**Finding the biaxial strain in the (010) plane at which ZrHfW2P4 (Pmm2) reaches a target density**

The aim is to find the biaxial strain in the (010) plane at which ZrHfW2P4 (Pmm2) has a density of 10.04 g/cm³, within 0.01 g/cm³. Each run is an r2SCAN calculation in VASP. Calculations are limited to -2.25, -1.5, -0.75 and 0 %.

At 0 %, the result is 9.78 g/cm³. The search moves to -1.5 %, because the value is too low and stretching a crystal usually lowers its density. At -1.5 % the result is 9.96 g/cm³.

A linear estimate from the last two runs puts the target near -2.17 %. The next run is at -2.25 %, the closest setting available, and gives 10.04 g/cm³. This matches the target within tolerance. Three runs in total.